SIESTA 5.4.2 calculations with LDA guide the search. The target is a volume per atom of 22.68 Å³ for AlGa6SbAs6 (Cm), within 0.06 Å³. We vary the pressure. We can run the calculation only at 0, 1, 2 and 4 GPa.

The search starts at 0 GPa, with a result of 23.29 Å³. Physics points the way here: pressure lowers the volume per atom. With the value too high, we pick 2 GPa. The result is 22.67 Å³. That is close enough to 22.68 Å³, and we stop here after two runs. Interpolation between the runs puts exactly 22.68 Å³ at about 1.97 GPa.